# Looking for the right volume per atom among crystals of space group R3m

Here the goal is a volume per atom of 25.7 Å³, to within 0.6 Å³, and the candidates are 10 crystals of space group R3m. Using PBEsol in VASP, we calculate them one at a time. What we already know is the mean atomic mass of each crystal:

| candidate | mean atomic mass (u) |
|---|---|
| Zr5AlSiC3 | 54.72 |
| Mg2Cu2CO | 33.95 |
| Ga4Sb3As | 89.89 |
| Y2Al2In3N7 | 48.16 |
| ZnPtAs2 | 102.58 |
| Ge3Sn | 84.15 |
| Zn3CdSe2S2 | 66.33 |
| MgAl3GaCuO8 | 26.18 |
| Si3Ge | 39.22 |
| InAu2SnBi2 | 174.24 |

Previous results give us a rule of thumb for crystals of space group R3m. When their mean atomic mass is higher, their volume per atom is mostly larger too, and this guides the choice.

1. We start with MgAl3GaCuO8, which comes out at 9.7 Å³.
2. Since the value falls short, we look for a higher mean atomic mass and choose ZnPtAs2, with 102.58 u. Its result is 21.6 Å³.
3. The value lies below the target. A crystal with a higher mean atomic mass should help, so InAu2SnBi2 (174.24 u) is next, giving 26.2 Å³.

That matches the target of 25.7 Å³, so this crystal is the one the search was after.